**Selection of a crystal with a given electronic permittivity from crystals that contain oxygen**

Sought is a crystal among 11 crystals that contain oxygen whose electronic permittivity is 3.08 (within 0.10). Candidates are calculated one after the other with PBEsol, using Quantum ESPRESSO. Prior to these calculations, the structures were relaxed with LDA.

The minimum direct gap of each candidate, known from earlier calculations, is listed in the table below.

| candidate | structure | minimum direct gap (eV) |
|---|---|---|
| MgO | zinc blende | 3.695 |
| AlAgO2 | R-3m | 2.194 |
| LiAlO2 | R-3m | 6.872 |
| BaTiO3 | cubic perovskite | 1.905 |
| K2TaNbO6 | Fm-3m | 1.839 |
| BaZrO3 | cubic perovskite | 3.374 |
| BaTiO3 | R3m | 2.395 |
| BaTiO3 | P4mm | 2.127 |
| GeO2 | rutile | 1.896 |
| MgZnO2 | P4/mmm | 3.169 |
| SiO2 | rutile | 5.659 |

Among crystals that contain oxygen, a larger minimum direct gap has mostly been found together with a lower electronic permittivity in earlier results. The choice of the next candidate was guided by this.

BaZrO3 is calculated first, and its electronic permittivity comes out as 4.94.

Since the value is too high, a larger minimum direct gap is looked for. SiO2 (5.659 eV) is chosen and gives 3.46.

With the result above the target, LiAlO2 is calculated next, as its minimum direct gap of 6.872 eV is larger. This yields 3.11.

This crystal is therefore the one that was sought, and the search ends after three runs.